# Finding the pressure at which CuPd2Sn (P4/mmm) reaches a chosen volume per atom

This part asks at which pressure the volume per atom of CuPd2Sn (P4/mmm) comes to 15.364 Å³, with a tolerance of 0.030 Å³. To answer this, calculations were run with r2SCAN in the unnamed plane-wave code. Calculations can only be carried out at the following settings: 0, 2, 4 and 6 GPa.

The first run, at 2 GPa, gives 15.159 Å³.

At this stage the value is too low. Since pressure lowers the volume per atom, the search moved to 0 GPa, and the calculation there gave 15.348 Å³. This meets the target of 15.364 Å³ within the tolerance, and the search ends.